The question was at which biaxial strain in the (001) plane the volume per atom of SrGa2As2 (P2_1/c) reached 24.5 Å³, within 0.1 Å³. It was answered with MACE-MPA-0 calculations in MACE 0.3.16. Runs were available for -3, -2, -1 and 0 %, and only for these.

The run at 0 % came first and yielded 25.0 Å³. The result up to this point was too high, and stretching a crystal usually gives it more volume. The search accordingly moved to −1 %, where the value was 24.7 Å³. A linear estimate from the last two runs put the target at about −1.7 %. The run was made at −2 %, the closest setting available, and gave 24.4 Å³. With this the target of 24.5 Å³ was met within the tolerance, and the search stopped.